Task: among 15 crystals of space group Cmcm, find one with a volume per atom of 14.026 Å³, within 0.800 Å³. Each candidate is calculated separately with PET-OMAD-S in UPET.

Each candidate's mean atomic mass is given below. It does not need to be calculated:

```
candidate	mean atomic mass (u)
K2CuSb	65.9
ScVO4	26.6
NbSi	60.5
InBr	97.4
BaCuO2	58.2
InI	120.9
NiB	34.8
BaGe	105.0
VGaS4	41.5
Hf2NbN3	82.0
HfB	94.7
Co2NiSi6	38.3
Mg3VN3	23.7
AlWB	73.9
WO3	58.0
```

Among crystals of space group Cmcm, earlier results show that a higher mean atomic mass mostly goes with a larger volume per atom. We use this to choose the next candidate.

1. The search begins with NiB, whose volume per atom is 7.852 Å³.
2. With the value below the target, WO3 is chosen for its higher mean atomic mass of 58.0 u. It yields 13.954 Å³.

That is within the tolerance, so this crystal is the answer, found after two runs.